This section searches 11 films with (11-20) faces for an electron affinity of 3.97 eV ± 0.08 eV. Calculations use PBEsol in VASP 6.6.1, one candidate at a time. Before the property calculations, each structure was relaxed with PBE.

Values of the band gap, known from earlier calculations, are:

| candidate | crystal structure | film | band gap (eV) |
|---|---|---|---|
| Cd2TeSe(11-20) | P3m1 | 6.8 Å | 1.6 |
| AlInP2(11-20) | R3m | 6.1 Å | 0.6 |
| Ga3SbAs2(11-20) | P3m1 | 8.4 Å | 0.8 |
| ZnHg4Se5(11-20) | R3m | 8.7 Å | 0.7 |
| Si2GeSnC2(11-20) | P3m1 | 3.5 Å | 0.6 |
| AlInS3(11-20) | R3c | 6.4 Å | 1.2 |
| ScAlN2(11-20) | P3m1 | 6.7 Å | 2.2 |
| Tl3ICl2(11-20) | P-6m2 | 9.2 Å | 2.5 |
| BaAg2S2(11-20) | P-3m1 | 8.8 Å | 1.0 |
| ScAlO3(11-20) | R3c | 10.2 Å | 3.9 |
| CdHgTeSe(11-20) | – | 9 Å, Te at the surface | 1.1 |

For films with (11-20) faces, earlier results indicate that the electron affinity is mostly smaller where the band gap is larger. Candidates are selected accordingly.

1. ZnHg4Se5(11-20) is calculated first. Result: 4.78 eV.
2. Above target. A candidate with a larger band gap is taken: Cd2TeSe(11-20), band gap = 1.6 eV, giving 4.02 eV.

This is the crystal being searched for, and the search ends.